There are 13 crystals with the wurtzite structure to choose from, and the one wanted has a band gap of 1.306 eV, to within 0.200 eV. Its band gap is found by calculations with HSE06@PBE in GPAW 26.7.0, done for one candidate after another. A separate method, r2SCAN, was used to relax the crystal structures before these calculations were made.

The following table gives the mean atomic mass of all candidates, which is known beforehand.

| candidate | mean atomic mass (u) |
|---|---|
| CdSe | 96 |
| InP | 73 |
| MgO | 20 |
| SiSn | 73 |
| MgTe | 76 |
| GaN | 42 |
| AlP | 29 |
| LiCl | 21 |
| MgS | 28 |
| MgSe | 52 |
| GaP | 50 |
| AlAs | 51 |
| AlN | 20 |

Earlier results for crystals with the wurtzite structure show that those with a higher mean atomic mass mostly have a lower value of the band gap. This was used to guide the choice of candidates.

The first calculation is for LiCl and gives 7.281 eV.

The result lies above the target, so CdSe is tried next, as its mean atomic mass is higher (96 u). It gives 1.372 eV.

With this value inside the tolerance, this crystal is the one that was looked for.